# Looking for a crystal with a chosen volume per atom among crystals of space group P-4m2

In this part I wanted to find out which of 13 crystals of space group P-4m2 has a volume per atom of 11.75 Å³, within 0.80 Å³. I calculated the volume per atom for one candidate at a time with RPBE in SIESTA. For every candidate the mean atomic mass was known beforehand, as shown in the table.

| candidate | mean atomic mass (u) |
|---|---|
| HfVO4 | 48.9 |
| HfSnO4 | 60.2 |
| NbGe2Sn | 89.2 |
| In2AsP | 83.9 |
| SiGe2Sn | 73.0 |
| Ge2SnPb | 117.8 |
| TaSiC2 | 58.3 |
| Re2WMo5 | 129.5 |
| Al2SbAs | 62.7 |
| HfNbO4 | 55.9 |
| ZrGe2Sn | 88.8 |
| B2PN | 16.7 |
| Hg4TeS3 | 128.3 |

I chose the next candidate based on earlier results for crystals of space group P-4m2, where a higher mean atomic mass usually comes with a larger volume per atom.

The first candidate I calculated was Re2WMo5, and its volume per atom came out as 16.03 Å³.

Since the result was above the target, I moved to a lower mean atomic mass and tried Ge2SnPb (117.8 u), which gave 33.49 Å³.

For Ge2SnPb, the value went in the wrong direction, which shows that the mean atomic mass alone does not decide the result. I kept on with the search. To bring the result down, I went to HfVO4, which has a lower mean atomic mass (48.9 u). Its result was 10.82 Å³.

A linear estimate from the last two results pointed to a mean atomic mass of about 51.7 u. I picked HfNbO4, with 55.9 u, as the closest remaining crystal and obtained 11.37 Å³.

That meets the target of 11.75 Å³ within the tolerance, so this is the crystal I wanted, found after four runs.